For CaZn2Sb2 (P-3m1), the aim is an in-plane stress of −0.684 GPa, within 0.100 GPa, by adjusting the biaxial strain in the (0001) plane. Each run is calculated with SevenNet-l3i5 in SevenNet. No settings other than -2, -1, +1 and +2 % were accessible to the calculations.

At +2 %, the first run yields 1.353 GPa. Since more stretching needs more tensile stress and the present value is too high, +1 % is the natural next setting. It yields 0.697 GPa. Drawn through the last two runs, a straight line meets the target at about −1.1 %. The next run is at −1 %, the nearest setting, and gives −0.718 GPa. With this value inside the tolerance, no further runs are needed.